The question is at which biaxial strain in the (0001) plane the volume per atom of TiTaW2Mo4 (R-3m) reaches 16.446 Å³, within 0.020 Å³. It is answered by EAM calculations in LAMMPS. No settings other than -1, -0.5, 0, +0.5 and +1 % are accessible for the runs.

A starting run at 0 % yields 16.243 Å³. Because stretching a crystal usually gives it more volume, a value that is too low indicates on which side the next setting should lie. The setting +1 % was taken and yielded 16.433 Å³. With this, the target of 16.446 Å³ is met within the tolerance, and the search is ended.